Question: at which biaxial strain in the (001) plane does the strain normal to the plane of Li2O (antifluorite) reach 0.21 %, within 0.04 %? The answer is obtained from PBEsol calculations in VASP 6.6.1. Calculations are available only at -2, -1, +1 and +2 %.

An initial calculation at +2 % gives -0.38 %.

It is known that a crystal that is stretched in a plane usually gets thinner across it. As the value so far is too low, the search continued with +1 %. The result was -0.20 %.

A straight line through the last two results puts the target near -1.3 %. At -1 %, the nearest setting available, the value is 0.21 %.

This satisfies the tolerance for the target value 0.21 %, and the search ends after three runs.